Which strain along [010] under uniaxial stress gives Mo5SiB2 (I4/mcm) the mean nearest-neighbour distance we want

So for Mo5SiB2 (I4/mcm), we're looking for the strain along [010] under uniaxial stress where the mean nearest-neighbour distance comes out at 2.2970 Å, within 0.0006 Å. The runs are PET-OMAD-S, done in UPET. We can't pick any setting we like. We can run at -0.5, 0, +0.5 and +1 %, and only there.

The first run is at 0 %, and it gives 2.2929 Å. Our value is too low. Because stretching a crystal usually moves its atoms apart, the next step is +0.5 %. It gives 2.2955 Å. A linear estimate from the last two runs says about +0.79 %. Closest available is +1 %. It gives 2.2984 Å. +0.5 % and +1 % are neighbours. The target of 2.2970 Å lies between their results. Neither result is within the tolerance, though. The closest is +1 %, with 2.2984 Å. A straight line between the two reaches 2.2970 Å at about +0.76 %.

The table below lists every run so far, in order.

```
strain (%)	mean nearest-neighbour distance (Å)
0	2.2929
0.5	2.2955
1	2.2984
```